Here the aim is to adjust the biaxial strain in the (11-20) plane until the minimum direct gap of Al4C3 (R-3m) comes within 0.03 eV of 2.43 eV. Each run is a calculation with mBJ in VASP 6.6.1. All structures had been relaxed beforehand, using PBEsol. The available settings are limited to 0, +1.5, +3 and +4.5 %, and the answer must be sought among these.

Our starting point is +1.5 %, which gives 2.62 eV. We are above the target, and from one result we cannot yet tell the direction. We therefore calculate at 0 % as well, with the result 2.71 eV. A straight line through the last two results reaches the target at about +4.7 %. The nearest available setting is +4.5 %, which gives 2.18 eV. Assuming a straight line through the two most recent points, we expect the target at about +2.4 %. The run at +3 %, the nearest available setting, gives 2.42 eV. Since this value is close enough to the target of 2.43 eV, the search is complete. It took four runs.